# Biaxial strain in the (010) plane required for a target strain normal to the plane in Pd5IrSi2Ge (Amm2)

The biaxial strain in the (010) plane at which the strain normal to the plane of Pd5IrSi2Ge (Amm2) reaches 4.8 %, within 0.4 %, is sought by calculations with PBE in VASP 6.6.1. Runs are possible only at the following settings: -3, -1.5, +1.5 and +3 %.

At +3 %, a value of -3.5 % is obtained in the first run. Because a crystal that is stretched in a plane usually gets thinner across it, and the value so far is too low, the search was moved to -1.5 %. A value of 2.3 % was found.

The last two runs, joined by a straight line, point to about -3.4 %. The nearest setting that can be used is -3 %, where 4.7 % is found. This is within the tolerance, and the search ends after three runs.